Which strain along [0001] under uniaxial stress gives LaScFeBiO6 (R3) a transverse strain of -0.154 %, within 0.030 %? Runs with PBEsol in the unnamed code settle the question. Calculations are available only at the following settings: -1.5, -0.75, +0.75 and +1.5 %.

At -0.75 %, the first run yields 0.141 %. It is known that a crystal that is stretched in one direction usually shrinks across it. As the value is too high, the search moves to +0.75 % and obtains -0.145 %. The value falls inside the tolerance around the target, -0.154 %, and the search ends.